Which pressure gives NiAuSi4 (P4/mmm) a density of 6.597 g/cm³, to within 0.020 g/cm³? Runs with PBE in CP2K settle the question. For this task, you pick your runs from 0, 1.5, 3, 4.5 and 6 GPa and from nothing else.

Run one uses 4.5 GPa and returns 6.673 g/cm³. The current value is too high. From physics we know that pressure raises the density, so 1.5 GPa is the sensible next choice. It yields 6.524 g/cm³. From a linear estimate, the target lies at about 3.0 GPa. You run the nearest setting, 3 GPa, which gives 6.600 g/cm³. That meets the target within the tolerance. The search ends here, after three runs.